The aim is to identify which of 11 films with (0001) faces has a surface energy of 1.334 J/m², within 0.100 J/m². The surface energy is calculated for one candidate at a time with PBEsol in SIESTA 5.4.2.

The mean nearest-neighbour distance of each candidate is known from earlier calculations and is listed below.

```json
[
  {"candidate": "AlCoW(0001)", "crystal structure": "P3_112", "film": "10.7 Å", "mean nearest-neighbour distance (Å)": 2.505},
  {"candidate": "La2O3(0001)", "crystal structure": "P-3m1", "film": "12.1 Å", "mean nearest-neighbour distance (Å)": 2.419},
  {"candidate": "Cu(0001)", "crystal structure": "P6_3/mmc", "film": "10.4 Å", "mean nearest-neighbour distance (Å)": 2.504},
  {"candidate": "Si3N4(0001)", "crystal structure": "P6_3/m", "film": "4.4 Å", "mean nearest-neighbour distance (Å)": 1.684},
  {"candidate": "Au(0001)", "crystal structure": "P6_3/mmc", "film": "16.7 Å", "mean nearest-neighbour distance (Å)": 2.892},
  {"candidate": "In2O3(0001)", "crystal structure": "R-3c", "film": "9.8 Å", "mean nearest-neighbour distance (Å)": 2.103},
  {"candidate": "LiAg2(0001)", "crystal structure": "P-3m1", "film": "20.6 Å", "mean nearest-neighbour distance (Å)": 2.718},
  {"candidate": "Ru(0001)", "crystal structure": "hcp", "film": "4.3 Å", "mean nearest-neighbour distance (Å)": 2.521},
  {"candidate": "WSn2(0001)", "crystal structure": "P6_222", "film": "5.0 Å", "mean nearest-neighbour distance (Å)": 2.754},
  {"candidate": "Li2AgP(0001)", "crystal structure": "P6_3/mmc", "film": "3.8 Å", "mean nearest-neighbour distance (Å)": 2.526},
  {"candidate": "Sb(0001)", "crystal structure": "R-3m", "film": "3.7 Å", "mean nearest-neighbour distance (Å)": 2.959}
]
```

Among films with (0001) faces, a larger mean nearest-neighbour distance has mostly been found together with a lower surface energy in earlier results, and the search is guided accordingly. Sb(0001) was calculated first and yielded 0.296 J/m². As the last result is too low, Li2AgP(0001), with a smaller mean nearest-neighbour distance (2.526 Å), was calculated next and gave 0.585 J/m². Being below the target, the result points to a smaller mean nearest-neighbour distance. For La2O3(0001) (mean nearest-neighbour distance 2.419 Å), the calculation gave 0.894 J/m². To bring the value up, the next pick had a smaller mean nearest-neighbour distance. It was In2O3(0001), whose mean nearest-neighbour distance was 2.103 Å, and the result was 1.245 J/m². The result lies within the tolerance, and the crystal is taken as the one that was looked for.